**Thickness of a film with (100) faces needed for a chosen work function in Ni2SiGe (Pmn2_1)**

For Ni2SiGe (Pmn2_1), I need the thickness of a film with (100) faces that brings the work function to 4.76 eV, within 0.01 eV. The runs use PBEsol in VASP. The available settings are 5, 6.7, 8.4 and 10.1 Å, and nothing in between.

I start at 10.1 Å. It gives 4.79 eV. Since the first run sat at an extreme setting and gave too high a value, only one direction is left to search. The next run used 6.7 Å. It gave 4.72 eV. The results at 6.7 Å and 10.1 Å bracket the target. At 8.4 Å, between them, I get 4.76 eV. This is close enough to 4.76 eV. The search ends after three runs.